We ask which of 15 crystals of space group R3m has an elastic constant C12 of 58.2 GPa, within 4.0 GPa. We compute the elastic constant C12 for one candidate at a time with MACE-MPA-0+D3(BJ) in MACE.

The table gives the mean nearest-neighbour distance of the candidates, taken from earlier calculations.

| candidate | mean nearest-neighbour distance (Å) |
|---|---|
| CaZnO2 | 2.051 |
| MgZn2CdO4 | 2.002 |
| NiIBr | 2.604 |
| ZrGe2SnO6 | 2.019 |
| In5Sb2As3 | 2.685 |
| MgZnSe2 | 2.494 |
| BaYbPCl | 3.011 |
| BiSbSe3 | 2.865 |
| ZnCdSeS | 2.414 |
| SeCO | 1.354 |
| ZnSnTe2 | 2.692 |
| Cd2PbI6 | 3.081 |
| Al2Ga3As4P | 2.427 |
| InAgPt3O8 | 2.067 |
| GaInTe2 | 2.673 |

Among crystals of space group R3m, those with a larger mean nearest-neighbour distance mostly have a lower elastic constant C12, according to earlier results. The search uses this trend.

NiIBr is calculated first. The result is 26.4 GPa. This falls short of the target. The next candidate has a smaller mean nearest-neighbour distance. We choose InAgPt3O8, with 2.067 Å, which yields 122.2 GPa. A straight line through the last two results puts the target at a mean nearest-neighbour distance of about 2.426 Å. Among the remaining candidates, Al2Ga3As4P comes nearest, at 2.427 Å. It gives 58.3 GPa. This lies within the tolerance, so this crystal is the one looked for.